To find out at which share of Si replaced by Ge the transverse speed of sound of Si3Sn (Fmm2) equals 2.27 km/s to within 0.05 km/s, a series of PET-OMAD-S calculations was run in UPET 0.3.1. Only the settings 0, 33.3, 66.7 and 100 % were available for the runs.

At 100 %, the first calculation gives 1.98 km/s. A value below the target was obtained in the first run, which used a setting at one end of the range. The search is therefore continued on the one remaining side, with 33.3 %. The result is 2.62 km/s. A straight line through the last two runs reaches the target at about 70 %, so the next run was made at the nearest available setting, 66.7 %, which gives 2.30 km/s. This meets the target of 2.27 km/s within the tolerance, which brought the search to an end.